Target volume per atom for TiCu (P4/nmm) and the biaxial strain in the (110) plane that yields it

Search for TiCu (P4/nmm): at what biaxial strain in the (110) plane is the volume per atom equal to 14.010 Å³, within 0.050 Å³? Each run is an r2SCAN+D3(BJ) calculation in the unnamed code. Runs are available only at -3, -1.5, 0, +1.5 and +3 %.

Run 1 at 0 % gives 13.785 Å³. So far the value is too low. The search moves to +1.5 % because stretching a crystal usually gives it more volume. Result: 14.042 Å³. This meets the target of 14.010 Å³. No further runs.